Looking among crystals that contain tungsten for a given Young's modulus

Among 12 crystals that contain tungsten, I want the one whose Young's modulus comes to 133 GPa within 9 GPa. The Young's modulus is calculated with SevenNet-0 in SevenNet 0.13.0, candidate by candidate.

Table of formation energy for the candidates, taken from earlier calculations:

| candidate | structure | formation energy (eV/atom) |
|---|---|---|
| HfMnW | Imma | -0.246 |
| ZrTiW2Si4 | Pmm2 | -0.381 |
| W2MoSi6 | Fmmm | -0.466 |
| CrW3C2N2 | Fmm2 | -0.091 |
| Hf4WC5 | R-3m | -0.810 |
| TiTaW2Mo4 | R-3m | -0.250 |
| ZrHfRe2W2 | Imm2 | -0.319 |
| TiWN | P3m1 | -0.920 |
| Ta2WSi6 | C222 | -0.452 |
| WMo7N8 | P2/m | -0.447 |
| ZrHfW2N4 | P-3m1 | -0.846 |
| TaW3C2 | P6_3/mmc | 0.007 |

Earlier results for crystals that contain tungsten show that those with a higher formation energy mostly have a lower Young's modulus. I use this to choose the next candidate.

I start with Hf4WC5: 319 GPa.

Since the value is too high, I pick HfMnW, whose formation energy is higher at -0.246 eV/atom. Result: 105 GPa.

Drawing a straight line through the last two points, I expect the target near a formation energy of -0.320 eV/atom. I take ZrHfRe2W2 (-0.319 eV/atom) and get 89 GPa.

For ZrHfRe2W2 the value went the wrong way despite its formation energy, so the rule of thumb does not hold every time. The search continues. Since the value is too low, I pick Ta2WSi6, whose formation energy is lower at -0.452 eV/atom. Result: 174 GPa.

The linear estimate from the last two results is a formation energy of roughly -0.388 eV/atom. The closest remaining candidate is ZrTiW2Si4, at -0.381 eV/atom. Result: 128 GPa.

It matches 133 GPa within the tolerance, so this is the crystal I wanted.